### Finding the right biaxial strain in the (001) plane for a target volume per atom in Sr2ZnN2 (I4/mmm)

Using PBEsol in VASP, I looked for the biaxial strain in the (001) plane at which the volume per atom of Sr2ZnN2 (I4/mmm) equals 19.045 Å³ to within 0.030 Å³. Only the following settings could be computed: 0, +0.75, +1.5 and +2.25 %.

At 0 %, the result is 18.613 Å³. So far the value was too low. It is well established that stretching a crystal usually gives it more volume, so the next setting to try was +0.75 %, and it gave 18.834 Å³. A straight line through the last two runs reaches the target at about +1.47 %. The nearest setting available is +1.5 %, and it gives 19.062 Å³. Since this is within the tolerance, there was no need for another run.